This study searches for the biaxial strain in the (100) plane that brings the density of ZrHfGe2O8 (I-4) to 7.13 g/cm³, to within 0.01 g/cm³, using PBEsol calculations in the unnamed plane-wave code. Runs can be performed at 0, +0.75, +1.5 and +2.25 %, and at no settings in between.

Starting from 0 %, the first result is 7.26 g/cm³. At this point the result is too high. It is known that stretching a crystal usually lowers its density. This points the search toward +1.5 %, where the value is 7.13 g/cm³. The result lies within the tolerance, and the search is complete after two runs.